From a set of 14 single layers that contain selenium, a crystal with an electron affinity of 4.15 eV, allowing a deviation of 0.05 eV, is to be found. Each candidate is calculated individually in GPAW 26.7.0 at the PBEsol level.

Values of band gap from earlier calculations are given for each candidate in the following table.

```
candidate      band gap (eV)
HgBiSe2S                0.69
Bi2Sb2TeSe5             0.60
GeSnSb4Te6Se2           0.50
Mo3Se2S4                1.72
PtSnTeSeS2              0.30
W3Se4S2                 1.71
Sn4TeSe4S3              0.65
InGeBiSe4               0.72
Zr3HfSe6S2              0.36
MnBi2Se4                0.51
In2Se5                  1.18
Ga5In3Se8               1.80
ZnGa2Se4                0.44
In2Sb6Te5Se6S           0.48
```

In earlier results for single layers that contain selenium, the electron affinity is mostly smaller when the band gap is larger. The selection of candidates is based on this.

A first calculation is made for Sn4TeSe4S3, yielding 5.29 eV. This result is above the target, so a crystal with a larger band gap is taken next: Ga5In3Se8, whose band gap is 1.80 eV. It gives 4.15 eV. The search ends here, since this crystal reaches the target of 4.15 eV within the tolerance after two runs.